**Screening of crystals that contain niobium for a target minimum direct gap**

The task is to find which of 16 crystals that contain niobium has a minimum direct gap of 4.29 eV, within 0.20 eV. Single-candidate runs with PBE0@PBE in GPAW are used. The calculations used structures previously relaxed with PBE. Known mean atomic mass of the candidates:

```json
[
  {"candidate": "LaNbO4 (P-4m2)", "mean atomic mass (u)": 49.30},
  {"candidate": "Li2NbAsO6 (R3)", "mean atomic mass (u)": 27.77},
  {"candidate": "Nb2O5 (Cmmm)", "mean atomic mass (u)": 37.97},
  {"candidate": "NbAu3Se3S (R3m)", "mean atomic mass (u)": 119.10},
  {"candidate": "NaLiTaNbS6 (R3)", "mean atomic mass (u)": 49.61},
  {"candidate": "LiNbO3 (P4/mbm)", "mean atomic mass (u)": 29.57},
  {"candidate": "NbAsO5 (P4/nmm)", "mean atomic mass (u)": 35.40},
  {"candidate": "YNbO4 (P-4m2)", "mean atomic mass (u)": 40.97},
  {"candidate": "LiNbO3 (C2/c)", "mean atomic mass (u)": 29.57},
  {"candidate": "NbBrO2 (P4/mmm)", "mean atomic mass (u)": 51.20},
  {"candidate": "K2TaNbO6 (P4/mmm)", "mean atomic mass (u)": 44.80},
  {"candidate": "Li2TaNbS6 (R3)", "mean atomic mass (u)": 48.01},
  {"candidate": "LiNbO3 (R3c)", "mean atomic mass (u)": 29.57},
  {"candidate": "Nb2Pb4O9 (P-3m1)", "mean atomic mass (u)": 77.24},
  {"candidate": "Li2NbPO6 (R3)", "mean atomic mass (u)": 23.38},
  {"candidate": "Li4NbSbO6 (C2)", "mean atomic mass (u)": 28.20}
]
```

Among crystals that contain niobium, a higher mean atomic mass mostly goes with a smaller minimum direct gap, according to earlier results. The choice of the next candidate follows this trend.

The first candidate is Li2NbPO6. Its minimum direct gap comes out as 5.96 eV. Too high. Moving to a higher mean atomic mass, NbBrO2 (51.20 u) is calculated next and gives 3.64 eV. A straight line through the last two results puts the target at a mean atomic mass of about 43.41 u. Of the remaining candidates, K2TaNbO6 comes nearest (44.80 u). It gives 4.28 eV. This is within the tolerance of the target, so this crystal is the one sought.